The aim of this search is to find the pressure at which the lattice parameter a of Os (hcp) reaches 2.7460 Å, within 0.0007 Å. Each setting is checked by a calculation with PBE in VASP 6.6.1. Calculations are limited to a fixed set of settings, namely 0, 1.5, 3, 4.5 and 6 GPa.

At 0 GPa, the starting point, the result is 2.7534 Å.

It is known that pressure usually shortens the lattice parameters. With the value so far too high, the workflow continues on the side this indicates and calculates 1.5 GPa, which yields 2.7498 Å.

A linear estimate based on the last two runs gives about 3.1 GPa, and the run at the nearest available setting, 3 GPa, results in 2.7463 Å.

The result is within the tolerance, so the workflow accepts it and stops the search.